This entry searches 8 crystals of two elements for one with a density of 9.342 g/cm³, allowing 0.200 g/cm³. I calculate candidates in turn with MS2, using VASP. The candidates and their known mean atomic masses are:

```
candidate    structure  mean atomic mass (u)
CuO           wurtzite                  39.8
KCl          rock salt                  37.3
PbSe         CsCl type                 143.1
InPd         CsCl type                 110.6
CdTe       zinc blende                 120.0
GaAs          wurtzite                  72.3
Mn3Sb       Cu3Au type                  71.6
BP         zinc blende                  20.9
```

Among crystals of two elements, the mean atomic mass and the density have mostly risen together in earlier results: where the mean atomic mass is higher, the density is usually higher. The search uses this as a guide. The calculation for CdTe, the first candidate, gives 5.766 g/cm³. Too low, so I pick PbSe, whose mean atomic mass is higher at 143.1 u. Its result is 9.249 g/cm³. So this is the crystal that fits the target of 9.342 g/cm³. The search ends after two runs.